At which biaxial strain in the (0001) plane does the Fermi velocity of TiAl (WC type) reach 2.91 ×10⁵ m/s, to within 0.01 ×10⁵ m/s? Calculations with PBE in Elk are used to find out. The choice of settings is limited to -1, 0, +1 and +2 %, and no further values can be calculated.

We begin at +1 %, which gives 2.85 ×10⁵ m/s.
That is too low, and one run does not show which way to go, so a second run is made at +2 %. It gives 2.81 ×10⁵ m/s.
The last step led away from the target, so we change direction and run at 0 %. The result is 2.90 ×10⁵ m/s.
Since this is close enough to 2.91 ×10⁵ m/s, the search ends at this point.

The following table summarises each run in turn, in the order in which the calculations were done.

| strain (%) | mean Fermi velocity (×10⁵ m/s) |
|---|---|
| 1 | 2.85 |
| 2 | 2.81 |
| 0 | 2.90 |